### Finding the pressure that gives ZrWMo4N6 (P3m1) the wanted volume per atom

This part looks for the pressure that gives ZrWMo4N6 (P3m1) a volume per atom of 10.32 Å³, within 0.01 Å³. All runs use PET-OMat-S in UPET 0.3.1. The settings we can compute are limited to 0, 2, 4 and 8 GPa.

The first run, at 0 GPa, gives 10.43 Å³. With the value too high at this point, the physics helps: pressure lowers the volume per atom. Following that, the next setting is 2 GPa, which gave 10.36 Å³.

A straight line through the last two runs reaches the target at about 3.1 GPa. The nearest available setting is 4 GPa, which gives 10.30 Å³. This one does not resolve. The target, 10.32 Å³, falls between the results for the neighbouring settings 2 GPa and 4 GPa, and both are outside the tolerance. 4 GPa is the closer of the two, giving 10.30 Å³. A straight-line estimate places the target at about 3.3 GPa.